### Matching a wanted Young's modulus within crystals of space group P3m1

Among 11 crystals of space group P3m1, we are looking for a Young's modulus of 105 GPa, within 4 GPa, calculating one candidate after another with PET-OMat-S in UPET.

We already have the volume per atom for all candidates from earlier work, as follows.

```
candidate    volume per atom (Å³)
ZrTiNbN3                   10.911
Cu2AgRh                    13.989
Y4AlGa3N8                  14.851
HfCrN2                     12.758
Al2BAs2P                   19.495
ZnSnAs2                    26.419
MgSiAs2                    24.698
MgHg5Te3Se3                33.226
BaSiBH                     16.271
NiAuPdSn                   18.622
Al6As5P                    23.081
```

Earlier results for crystals of space group P3m1 show that those with a larger volume per atom mostly have a lower Young's modulus. We use this to guide the choice. We began with HfCrN2, whose Young's modulus comes out at 127 GPa. Too high. Going to a larger volume per atom, we tried Cu2AgRh (13.989 Å³) and got 133 GPa. The rule of thumb did not hold for Cu2AgRh, whose result is further from the target. Other factors besides the volume per atom play a part, so we keep going. To bring the value down to the target, we chose a crystal with a larger volume per atom, namely BaSiBH at 16.271 Å³. The result is 125 GPa. A linear estimate from the last two results points to a volume per atom near 21.976 Å³. The nearest remaining candidate is Al6As5P (23.081 Å³), which gives 103 GPa. This crystal meets the target of 105 GPa, which completes the search.